The task: find the pressure at which AlGa6SbAs6 (Cm) has a lattice parameter b of 4.0058 Å, within 0.0030 Å. We use LDA in SIESTA for each run. The calculations can be done at 0, 1, 2 and 4 GPa. No other settings are available.

At 1 GPa, the first run gives 4.0224 Å. With the value too high, we look to what we know: pressure usually shortens the lattice parameters. This points to 4 GPa, which gives 3.9720 Å. Using a straight line through the last two runs, we expect the target near 2.0 GPa. The closest setting is 2 GPa, and it gives 4.0047 Å. Good, that is within the tolerance. No more runs are needed.